Which of 8 crystals that contain tungsten has a maximum zone-centre phonon frequency without LO shift of 313.1 cm⁻¹, within 30.0 cm⁻¹? The maximum zone-centre phonon frequency without LO shift is calculated for one candidate at a time with PET-MAD-S 1.6 in UPET 0.3.1.

The table below lists the mean nearest-neighbour distance of the candidates, as obtained in earlier calculations.

| candidate | structure | mean nearest-neighbour distance (Å) |
|---|---|---|
| W2TeO9 | Cmmm | 1.8989 |
| WAsO5 | Pnma | 1.7298 |
| W5Si2Ge | Ima2 | 2.5189 |
| W2MoSi6 | C2/m | 2.5845 |
| In2W2BC | Amm2 | 2.3357 |
| ReWS6 | P4/mmm | 2.3201 |
| ZrWMo2N4 | P2/m | 2.1854 |
| Pt2WMo | Pm | 2.7469 |

The choice of the next candidate follows a tendency seen in earlier results for crystals that contain tungsten, where a larger mean nearest-neighbour distance mostly goes with a lower maximum zone-centre phonon frequency without LO shift.

The search begins with WAsO5. Its maximum zone-centre phonon frequency without LO shift is 944.3 cm⁻¹.

Since the result is too high, the next candidate should have a larger mean nearest-neighbour distance. We choose W2MoSi6, with 2.5845 Å, and obtain 441.4 cm⁻¹.

Because this is too high, the search moves to Pt2WMo, a crystal with a larger mean nearest-neighbour distance of 2.7469 Å. Its result is 228.2 cm⁻¹.

For the wanted crystal, the guiding rule and the computed results point to a mean nearest-neighbour distance in the range from 2.5845 Å to 2.7469 Å. None of the candidates not yet tried lies within that range, and so the search stops after the three runs. The nearest value we obtained was 228.2 cm⁻¹, for Pt2WMo.